Finding a crystal of a chosen Drude plasma energy among crystals with the fcc structure

Target: a Drude plasma energy of 8.993 eV, within 0.200 eV, among 12 crystals with the fcc structure. Each candidate is calculated in turn with PBE in Elk 10.4.9. Relaxation of the structures was done earlier, with PBEsol, a different method.

Earlier calculations give the following values of Fermi velocity for the candidates.

```
candidate  mean Fermi velocity (×10⁵ m/s)
Ag                                  14.24
K                                    8.10
Zr                                   5.08
Hf                                   4.80
Au                                  13.50
Ir                                   7.97
Cu                                  10.91
Ti                                   3.60
Y                                    3.69
Rh                                   6.24
Li                                   7.97
La                                   4.61
```

Among crystals with the fcc structure, a higher Fermi velocity has mostly gone with a higher Drude plasma energy in earlier results. The choice is guided by this.

1. La is calculated first. Its Drude plasma energy comes out as 6.015 eV.
2. Since the last value falls short of the target, a candidate with a higher Fermi velocity is chosen. Cu (10.91 ×10⁵ m/s) gives 9.088 eV.

This crystal matches the target, so the search is stopped. Total: two runs.